**Biaxial strain in the (100) plane and the mean nearest-neighbour distance of Sc2ZrHf5N2 (Amm2)**

The biaxial strain in the (100) plane is varied until the calculated mean nearest-neighbour distance of Sc2ZrHf5N2 (Amm2) comes within 0.0005 Å of 2.3520 Å. All runs use PBEsol in VASP 6.6.1. The admissible settings for a run are limited to -2.25, -1.5, -0.75 and 0 %.

The initial run is made at -0.75 % and gives 2.3491 Å.

At this stage the result was too low. It is known that stretching a crystal usually moves its atoms apart. Accordingly, the search moved to 0 %, where the calculated value was 2.3522 Å.

This result lies within the tolerance, and the search ended.